# The pressure at which BaHfAl2O6 (P4/mmm) reaches a target density

Which pressure gives BaHfAl2O6 (P4/mmm) a density of 8.0 g/cm³, within 0.1 g/cm³? We address this with revTPSS calculations in VASP. Calculations are available only at 0, 5, 10 and 20 GPa.

We start at 0 GPa. This gives 7.4 g/cm³. The result to date is too low. The next step follows from the fact that pressure raises the density. Setting 5 GPa gives 7.6 g/cm³. The previous step helped but did not reach the target. We extend to 10 GPa, which gives 7.8 g/cm³. The last step went the right way but not far enough. We continue to 20 GPa. It gives 8.0 g/cm³. The search is complete after four runs, as this result lies within the tolerance.